Determination of the pressure at which MgHgS2 (P-4m2) attains a target mean nearest-neighbour distance

For MgHgS2 (P-4m2), the pressure giving a mean nearest-neighbour distance of 2.4708 Å, with a tolerance of 0.0030 Å, was searched for. The calculations were carried out at the PBEsol level using VASP. Runs are available at 0, 1, 2 and 4 GPa only.

The starting point was 1 GPa, for which 2.4579 Å was found. A value that is too low has been obtained up to this point. Since pressure usually brings the atoms closer together, the setting 0 GPa is selected next, and the result is 2.4718 Å.

The target of 2.4708 Å is thus met within the tolerance, and the search is ended after two runs. The setting at which exactly 2.4708 Å would be obtained is estimated by interpolation at about 0.07 GPa.